**Tuning the mean nearest-neighbour distance of Al3AsP2 (P3m1) through the shear strain between [1-100] and [11-20]**

This search looks for the shear strain between [1-100] and [11-20] that gives Al3AsP2 (P3m1) a mean nearest-neighbour distance of 2.3853 Å, within 0.0010 Å. Each run is a calculation with GFN1-xTB in tblite. The calculations could be run only at 0, +2.25, +4.5 and +6.75 %.

A first run at 0 % returns 2.3888 Å. Starting at one end of the range gave a value above the target. The search can now only go in one direction. It continues with +4.5 %. The result there is 2.3775 Å.

The last two runs define a straight line. It hits the target at roughly +1.4 %. At +2.25 %, the nearest setting, the value is 2.3830 Å. The search ends without a match. Settings 0 % and +2.25 % are neighbours, and the target of 2.3853 Å lies between their results. Neither result is within the tolerance, though. The closer of the two is +2.25 %, at 2.3830 Å. A straight line between them would reach the target at about +1.4 %.